Which of 14 crystals with the spinel structure reaches a formation energy of −2.859 eV/atom, within 0.070 eV/atom? To answer this, the formation energy is calculated with LDA in VASP, one candidate after another.

Previous calculations supply the mean nearest-neighbour distance of all candidates considered here, which are listed in the following table.

| candidate | mean nearest-neighbour distance (Å) |
|---|---|
| Mg2VO4 | 1.872 |
| Al2CdS4 | 2.417 |
| Al2CdSe4 | 2.553 |
| ZnCr2Se4 | 2.429 |
| ZnIn2O4 | 2.044 |
| MgMn2Se4 | 2.440 |
| Co2CuS4 | 2.205 |
| Cd2PbO4 | 2.140 |
| MgMn2S4 | 2.310 |
| CdCu2O4 | 1.992 |
| CaCo2S4 | 2.302 |
| Mg2PbO4 | 2.060 |
| GeFe2O4 | 1.876 |
| Fe2SiO4 | 1.770 |

Among crystals with the spinel structure, a larger mean nearest-neighbour distance has mostly gone together with a higher formation energy in earlier results, which provides a guide for the search.

The search opens with MgMn2Se4, for which the formation energy comes to −0.479 eV/atom. The result lies above the target, so the next candidate should have a smaller mean nearest-neighbour distance. This is Mg2VO4, whose mean nearest-neighbour distance is 1.872 Å, and it yields −2.906 eV/atom. The search therefore ends with this crystal, which matches the target of −2.859 eV/atom after two runs.